The aim of this search is to identify, among 13 films with (11-20) faces, one whose ionisation energy equals 5.229 eV to within 0.080 eV. Each candidate was calculated individually with the unnamed code at the PBEsol level. For reference, the values of band gap obtained in earlier calculations are summarised below for all candidates.

| candidate | crystal structure | film | band gap (eV) |
|---|---|---|---|
| AlGaSbP(11-20) | R3m | 4.2 Å | 1.63 |
| NaNbO3(11-20) | R3c | 5.5 Å | 3.35 |
| SiGeSn(11-20) | P3m1 | 8.3 Å, H-capped | 0.98 |
| LaAlO3(11-20) | R-3c | 8.0 Å | 3.77 |
| KClO3(11-20) | R3m | 14.3 Å | 5.16 |
| In2O3(11-20) | R-3c | 8.3 Å | 0.72 |
| RbSbF6(11-20) | R-3 | 15.5 Å | 5.09 |
| CdPb3Te4(11-20) | R-3m | 11.2 Å | 0.63 |
| Ga3In2As5(11-20) | R3m | 4.1 Å | 1.51 |
| ScZnGaO4(11-20) | R3m | 6.5 Å | 2.70 |
| Zn5Te3S2(11-20) | R3m | 4.1 Å | 2.61 |
| MgO(11-20) | P6_3/mmc | 7.0 Å | 3.04 |
| Si2Ge3Sn(11-20) | P3m1 | 4.1 Å, H-capped | 1.95 |

For films with (11-20) faces, earlier calculations indicate that the ionisation energy is mostly higher where the band gap is larger. This relation informed the order in which candidates were examined. Starting with AlGaSbP(11-20), the calculated ionisation energy is 5.417 eV. Since the result is too high, a candidate with a smaller band gap was selected, namely Ga3In2As5(11-20) (1.51 eV), which gives 5.206 eV. This crystal is therefore the one sought, and the search ends here.